Problem: which of 10 crystals of three elements has a minimum direct gap of 1.689 eV, within 0.100 eV? I calculate the minimum direct gap with WC in GPAW, one candidate at a time. I did not relax the structures again, as this had been done beforehand with PBEsol. I use the known mean atomic mass of the candidates, given in the following table.

| candidate | mean atomic mass (u) |
|---|---|
| ScAlO3 (P6_3/mmc) | 23.99 |
| InCuO2 (R-3m) | 52.59 |
| Ag5AsS4 (Cmc2_1) | 74.25 |
| ZnGeN2 (P2_1/c) | 41.51 |
| CaBe2As2 (P-3m1) | 41.59 |
| GaBiO3 (R3c) | 65.34 |
| YAlN2 (C2/m) | 35.98 |
| BeHgS2 (P-4m2) | 68.43 |
| AlInAs2 (P3m1) | 72.91 |
| MgBi2O6 (C2/m) | 59.81 |

Among crystals of three elements, a higher mean atomic mass has mostly gone with a smaller minimum direct gap in earlier results, and this guides my choice.

For InCuO2, my first candidate, I obtain 0.712 eV.

Since that falls short, I pick ZnGeN2, with the lower mean atomic mass of 41.51 u. Its result is 1.632 eV.

This crystal is the answer, and I need no further candidates.